Among 15 crystals that contain tin, the search looks for a transverse speed of sound of 3.27 km/s, within 0.09 km/s. Each candidate receives its own calculation with PBEsol in the unnamed plane-wave code.

Each candidate already has a calculated mean nearest-neighbour distance from earlier work, listed here:

| candidate | structure | mean nearest-neighbour distance (Å) |
|---|---|---|
| ZnCdSn2As2P2 | P1 | 2.45 |
| ThPtSn | half-Heusler | 2.92 |
| Mg2GeSnAs2P2 | C2 | 2.44 |
| CaAu2Sn2 | C2/m | 2.82 |
| Si2Sn | Cm | 2.43 |
| Sc2FeGe2Sn4 | I4/mmm | 2.64 |
| Ni3AuSn2 | P6/mmm | 2.58 |
| CsSnCl3 | Pnma | 2.83 |
| CuAg2Sn | Pm | 2.80 |
| Ge2SnN4 | Imma | 1.96 |
| MgSn3C4N8 | R-3m | 1.53 |
| SnC | zinc blende | 2.18 |
| Rh7Sn | Fm-3m | 2.71 |
| SnPb3S4 | Pm-3m | 2.93 |
| Sn3N4 | P6_3/m | 2.03 |

Among crystals that contain tin, a larger mean nearest-neighbour distance mostly goes with a lower transverse speed of sound, according to earlier results. The search uses this to choose candidates.

The search starts with SnC, whose transverse speed of sound comes out at 3.58 km/s. Since the value lies above the target, the search picks Si2Sn, whose mean nearest-neighbour distance of 2.43 Å is larger. It gives 3.30 km/s. This matches the target of 3.27 km/s, and the search ends after two runs.